The goal is a band gap of 1.33 eV, within 0.01 eV, for AlAs (zinc blende), and the setting we vary is the strain along [001] under uniaxial stress. All runs use PBE in Quantum ESPRESSO 7.5. The settings open to us are 0, +1.5, +3 and +4.5 %, and no runs are possible in between.

At 0 %, the first calculation yields 1.50 eV. The first run used the setting at the very end of the range, and its result came out too high. That leaves only the settings on one side of it, so the next run used +1.5 %, which gave 1.44 eV. A linear estimate based on the last two runs suggests about +4.2 %, so the next run is at +4.5 %, which comes out at 1.34 eV. The result is within the tolerance, which completes the search after three runs.